Which of 13 crystals that contain lead has an effective hole mass of 1.47 mₑ, to within 0.07 mₑ? The effective hole mass is calculated with PBEsol in VASP, one candidate at a time. Values of band gap for the candidates come from earlier calculations and are given below.

| candidate | structure | band gap (eV) |
|---|---|---|
| SrPbI2F2 | R-3m | 2.38 |
| CaHf2PbO6 | R3m | 3.62 |
| PbSe2O5 | P2_1/c | 2.97 |
| Si9Ge2PbC12 | P3m1 | 1.54 |
| SiPb6O8 | F-43m | 2.10 |
| MgPb2TeSe2 | I4/mmm | 0.30 |
| Pb2TeS | R-3m | 0.39 |
| TiSiPb2O6 | P4/mmm | 0.94 |
| TaAlPb2O6 | Fm-3m | 2.62 |
| YNbPb2O6 | Amm2 | 2.74 |
| VGaPb2O6 | Pmm2 | 0.94 |
| Hg3PbF8 | Pm-3m | 1.64 |
| BaPb2As2O8 | P1 | 3.17 |

Among crystals that contain lead, a larger band gap has mostly gone with a larger effective hole mass in earlier results. The search uses this as a guide, within crystals that contain lead. Starting with YNbPb2O6, the result is 0.68 mₑ. That is too low, so next comes a crystal with a larger band gap: CaHf2PbO6, at 3.62 eV. It gives 1.57 mₑ. A straight line through the last two results puts the target at a band gap of about 3.52 eV. Of those left, BaPb2As2O8 comes nearest (3.17 eV) and gives 1.61 mₑ. The result for BaPb2As2O8 moved away from the target, against the rule of thumb. So band gap is not all that counts. The search continues. Since the value is too high, PbSe2O5 is chosen for its smaller band gap of 2.97 eV. Its result is 1.46 mₑ. Having found the crystal that meets the target, the search stops after four runs.